Calculations with PBEsol in VASP are used to locate the volume per atom at which Lu (fcc) has a pressure of 8 GPa, within 1 GPa. Calculations are available only at 23.99, 25.08, 27.261, 27.663, 28.351 and 30.532 Å³.

Beginning at 30.532 Å³, the calculation returns −4 GPa. So far the value is too low. It is known that a smaller volume means a higher pressure. The next run accordingly used 28.351 Å³ and obtained −2 GPa. Moving further in the same direction, to 27.663 Å³, gives −1 GPa.

The direction was right, but the step fell short, so the search proceeds to 25.08 Å³. The result is 5 GPa. A straight line through the previous two results crosses the target at about 23.79 Å³. Taking the nearest available setting, 23.99 Å³, yields 8 GPa. The result is close enough to 8 GPa to lie within the tolerance, so the search stops here.